## Finding the strain along [100] under uniaxial stress that gives Si2N2O (Cmc2_1) a chosen minimum direct gap

For Si2N2O (Cmc2_1), we look for the strain along [100] under uniaxial stress that gives a minimum direct gap of 4.750 eV, to within 0.010 eV. Each run is a PBE calculation in Quantum ESPRESSO. The choice is restricted to -1, 0, +1 and +2 %, since these are the only settings at which a run can be made.

We begin at 0 % and obtain 4.938 eV.

The value is too high, but from one run we cannot tell the direction. So we try +2 %, which gives 4.753 eV.

The search is finished, since this value is close enough to 4.750 eV. It took two runs.